# Dependence of the band gap of MgZn3O4 (Amm2) on share of Zn replaced by Cd

The target is a band gap of 1.224 eV for MgZn3O4 (Amm2), to within 0.050 eV. The setting varied is share of Zn replaced by Cd, and each run uses PBE in CP2K. The crystal structures had been relaxed with PBEsol before these calculations. Of all possible settings, only 0, 33.3, 66.7 and 100 % are covered by calculations.

The first run, at 66.7 %, gives 0.451 eV.

Too low, and with only one point the trend is unknown. A run at 33.3 % gives 0.723 eV.

The direction was right but the step too small. At 0 %, further on, the result is 1.208 eV.

With that, the result lies within the tolerance, and the search stops after three runs.

For reference, the runs appear here in the order in which they were made.

```
share replaced (%)  band gap (eV)
66.7                        0.451
33.3                        0.723
0                           1.208
```